At which biaxial strain in the (001) plane does the volume per atom of KNO3 (Pnma) come to 13.95 Å³, within 0.02 Å³? I tried to answer this with LDA calculations in Quantum ESPRESSO 7.5. Only the following settings could be computed: 0, +1, +2 and +3 %.

I started at 0 % and got 13.81 Å³. So far the value was too low. It is well established that stretching a crystal usually gives it more volume, so the next setting to try was +1 %, and it gave 13.95 Å³. That is close enough to the target of 13.95 Å³, so the search ends after two runs.